To find the biaxial strain in the (001) plane at which the in-plane stress of SiGe5Sn2 (I-42m) is 1.14 GPa, within 0.20 GPa, I ran a series of calculations with PBEsol in GPAW. Runs are possible only at -2, -1, +1 and +2 %, so that is the set of settings to choose from.

I started at +2 % and got 1.99 GPa.

The value so far was too high, and since more stretching needs more tensile stress, the next setting had to lie on the side that corrects this. I chose +1 %, which gave 1.03 GPa.

Since this lies within the tolerance, the search was complete after two runs.

An interpolation between the runs puts exactly 1.14 GPa at around +1.11 %.